Among 13 crystals that contain barium, we look for one with a formation energy of -1.8988 eV/atom, to within 0.1000 eV/atom. Calculations use MACE-MPA-0 in MACE 0.3.16, one candidate per run. The candidates and their volume per atom, as found in earlier calculations, are these:

```
candidate      structure  volume per atom (Å³)
BaLiP              P-6m2                25.932
BaSr2Ta3O9          Cmmm                13.626
Ba2HgB2O6           R-3m                14.723
Ba3Ti2SnO9          Pmm2                13.812
Ba2LaTaO6            R-3                16.617
BaMn2As2          I4/mmm                20.475
Ba2Sn3PbO9        P4/mmm                14.438
Ba3HfTi2O9        P4/mmm                13.726
BaSn2PbO6          Fm-3m                14.295
BaCaAl7Ga             P2                22.420
Ba2CdOsO6          Fm-3m                15.200
BaMgAsCl          P4/nmm                28.892
Ba4AlGa3Si4H4       P3m1                20.890
```

Earlier results for crystals that contain barium show that those with a larger volume per atom mostly have a higher formation energy. We use this to guide the choice. We start with BaMn2As2. Its formation energy comes out as -0.5853 eV/atom. The last value is too high. A smaller volume per atom points to BaSn2PbO6, at 14.295 Å³, which gives -1.9237 eV/atom. This crystal meets the target, and the search ends after two runs.